Searching crystals of space group R3m for a chosen minimum direct gap

Using r2SCAN in VASP, we calculate the minimum direct gap of 14 crystals of space group R3m one at a time until one reaches 0.54 eV, within 0.10 eV. Before these calculations, the crystal structures had been relaxed with PBE. The following table gives the mean atomic mass, already available for all candidates.

| candidate | mean atomic mass (u) |
|---|---|
| AlGa6Sb7 | 92.69 |
| Si4SnC5 | 29.11 |
| ScTaPd2Ge2 | 97.33 |
| Al2Ga2BP5 | 35.91 |
| AlIn4As3P2 | 77.30 |
| Zn4CdSe4S | 72.19 |
| ZrAlIn2BO6 | 41.33 |
| ScTaPd2Pb2 | 142.19 |
| Mg3Zn4Se5S2 | 56.67 |
| AlIn4As2P3 | 72.90 |
| ScTaPd2Sn2 | 112.69 |
| LuAlO3 | 49.99 |
| Zn3AlInO6 | 39.45 |
| Zn2TeSe | 84.33 |

Among crystals of space group R3m, a higher mean atomic mass has mostly gone together with a smaller minimum direct gap in earlier results, and the search makes use of this. Starting with AlIn4As2P3, we obtain a minimum direct gap of 0.70 eV. Being above the target, this result leads us to AlIn4As3P2, which has a higher mean atomic mass of 77.30 u. The calculation returns 0.49 eV. The search thus ends with this crystal, which matches the target of 0.54 eV within the tolerance. In total it took two runs.